Which of 9 crystals that contain selenium has a mean nearest-neighbour distance of 2.9328 Å, within 0.0200 Å, is determined by calculating the mean nearest-neighbour distance for one candidate at a time with PET-OMAD-S in UPET. Values of mean atomic mass, already known, are tabulated for the candidates below.

```
candidate,mean atomic mass (u)
CsW2Se6 (Fd-3m),108
Hf2Si2SeS (P4mm),87
SnPb2SeS2 (P-3m1),113
SnSeS (C2),77
Ga4Tl4TeSe2S5 (Pm),96
ZnCd7TeSe3S4 (Pm),84
Be2SeS (P-4m2),32
Sn4Pb4Te3SeS4 (I4/mmm),118
ZnPbSeS (P3m1),96
```

Earlier results for crystals that contain selenium show that those with a higher mean atomic mass mostly have a larger mean nearest-neighbour distance. For crystals that contain selenium, this is used to guide the choice.

The first candidate is Ga4Tl4TeSe2S5, with a calculated mean nearest-neighbour distance of 2.5480 Å.

As the last value lies below the target, Sn4Pb4Te3SeS4, with a higher mean atomic mass of 118 u, follows. It yields 3.0074 Å.

By linear estimate, the target corresponds to a mean atomic mass of about 114 u. The next candidate is therefore SnPb2SeS2, whose mean atomic mass is 113 u. It gives 2.9333 Å.

For SnPb2SeS2, the 2.9333 Å obtained lies within the tolerance, so SnPb2SeS2 is taken as the answer.